The target is an elastic constant C12 of 100 GPa for AlP (zinc blende), within 2 GPa. The setting to vary is the pressure. Each run uses PBEsol in Quantum ESPRESSO. We can run the calculation at 0, 2, 4, 6 and 8 GPa only.

At 6 GPa, the first run gives 91 GPa. This is below the target. With only one run, the direction is unclear. So we also run at 4 GPa. The result is 83 GPa.

Draw a straight line through the last two results. It meets the target near 8.2 GPa. So the next run is at 8 GPa, which gives 99 GPa. This meets the target 100 GPa. No further runs are needed.